The task: find the share of S replaced by Br at which BeS (zinc blende) has a distance to the site's neighbours of 2.098 Å, give or take 0.020 Å. Each trial is a PET-OMat-S calculation run in UPET. For this exercise, a calculation can be done at 0, 3.7, 6.25 and 12.5 %, but not in between or beyond these values.

Our first try is at 6.25 %, and it comes out at 2.352 Å. The value is above the target, but a single run does not show the direction. A second run at 3.7 % gives 2.347 Å. The last step went the right way but not far enough, so we go further to 0 %. This gives 2.112 Å. The result falls within the tolerance, so the search is finished after three runs.